Question: which of 13 crystals that contain aluminium has a shear modulus of 47.90 GPa, within 2.00 GPa? Method: SevenNet-l3i5 in SevenNet 0.13.0, one candidate per run.

The formation energies of the candidates come from earlier calculations. They are as follows.

```
candidate,structure,formation energy (eV/atom)
Al3AgAs2Se2,P-4m2,-0.54
AlGaSnO5,P2/m,-2.11
AlAgTe2,R-3m,-0.21
Al3SbAs2,Cm,-0.36
AlInS3,R32,-0.75
Al5Ni2Cu2Pt,P3m1,-0.51
AlGaIn2Te3Se,Immm,-0.26
Al3In2CuO8,Cm,-2.13
Al3NiPtIr,P4mm,-0.87
Al5CuIr,Cm,-0.42
Al4CoRhIr2,P4/mmm,-0.91
Al3GaSb2As2,Pmm2,-0.28
Ti3NbAl2C2,P-3m1,-0.73
```

Among crystals that contain aluminium, those with a higher formation energy mostly have a lower shear modulus. The search uses this as a guide. AlAgTe2 is calculated first. It gives 8.27 GPa. Below the target. The search turns to AlGaSnO5, whose formation energy is −2.11 eV/atom, a lower value. Its result is 69.82 GPa. Too high. Al3NiPtIr is chosen next for its higher formation energy of −0.87 eV/atom. The result is 26.87 GPa. Too low. Al4CoRhIr2 is chosen next for its lower formation energy of −0.91 eV/atom. The result is 66.21 GPa. This search ends with no crystal found. It used four runs. The wanted formation energy is expected between −0.91 eV/atom and −0.87 eV/atom, based on the results and the search rule. The candidates not yet computed all fall outside that range. The best result is 66.21 GPa, obtained for Al4CoRhIr2.